For MoP (WC type), we seek the pressure giving a density of 7.311 g/cm³, with a tolerance of 0.007 g/cm³, from PBE calculations carried out in CP2K. Calculations are available only at 0, 1.5, 3 and 4.5 GPa.

The first run, at 0 GPa, gives 7.209 g/cm³. The value so far is too low. Since pressure raises the density, the next run used 1.5 GPa, which gave 7.260 g/cm³.

From the last two runs, a linear estimate puts the target at about 3.0 GPa. The closest available setting is 3 GPa, which gives 7.309 g/cm³. This result lies within the tolerance, which ends the search after three runs.